**Search among crystals of space group Cm for a given Young's modulus**

Using MACE-MPA-0 in MACE, candidates from 8 crystals of space group Cm are calculated one after another to find a Young's modulus of 113 GPa, within 6 GPa.

Earlier calculations give the volume per atom of each candidate, as listed below.

```
candidate    volume per atom (Å³)
Lu3GaO6                      13.6
MgZn4O5                      12.4
MoSi3C4                      11.1
Zr3GeSn2                     21.9
TaVN                         12.2
Ni4SiGe3                     13.3
Co5Ir3Si8                    12.8
CdCu2SnSeS3                  22.6
```

Guiding the choice is a trend seen in earlier results for crystals of space group Cm, where a larger volume per atom mostly goes with a lower Young's modulus.

1. The first candidate is TaVN, with a Young's modulus of 236 GPa.
2. Since the result is above the target, the next candidate has a larger volume per atom. The choice is Zr3GeSn2 (21.9 Å³), which gives 91 GPa.
3. Since the result is below the target, the next candidate has a smaller volume per atom. The choice is Lu3GaO6 (13.6 Å³), which gives 89 GPa.
4. This does not follow the rule of thumb: Lu3GaO6 lies further from the target than before, so more than the volume per atom is involved. The search continues. With the result too low, MgZn4O5 is chosen for its smaller volume per atom of 12.4 Å³. It yields 116 GPa.

That value lies close enough to 113 GPa, and this crystal ends the search after four runs.